## A search of films that contain cadmium for a chosen electron affinity

This entry searches 9 films that contain cadmium for one whose electron affinity is 3.87 eV to within 0.03 eV. Candidates are calculated one after another with PBE, using GPAW 26.7.0. All structures were first relaxed with PBEsol, and the properties were then calculated on those geometries. Earlier calculations give the band gap of each candidate, as listed in the table below.

| candidate | crystal structure | film | band gap (eV) |
|---|---|---|---|
| Zn2Cd2SeS3(11-20) | – | 8 Å, Se at the surface | 2.163 |
| CdGeAs2(110) | I-42d | 16.8 Å | 0.567 |
| ZnCdSe2(11-20) | P3m1 | 6.2 Å | 1.973 |
| Cd2TeSe(11-20) | P3m1 | 4.4 Å | 2.195 |
| CdSiAs2(11-20) | R3m | 8.2 Å | 0.333 |
| CdHgTeSe(11-20) | P3m1 | 6.7 Å | 1.363 |
| Zn2Cd2S3O(11-20) | – | 8 Å, O at the surface | 1.834 |
| CdGeAsP(11-20) | R3m | 8.2 Å | 0.472 |
| CdSO4(100) | Pmn2_1 | 6.5 Å | 3.003 |

Earlier results for films that contain cadmium point to a tendency for the electron affinity to be smaller when the band gap is larger, and the search makes use of this.

First to be calculated is Zn2Cd2S3O(11-20), which comes out at 4.04 eV.

The value is too high, which points to a larger band gap. The next choice, Cd2TeSe(11-20) at 2.195 eV, yields 3.47 eV.

By a linear estimate from the last two results, the target corresponds to a band gap near 1.942 eV. The closest remaining candidate is ZnCdSe2(11-20) (1.973 eV), which yields 3.85 eV.

This meets the target of 3.87 eV within the tolerance, so this crystal is the match, after three runs.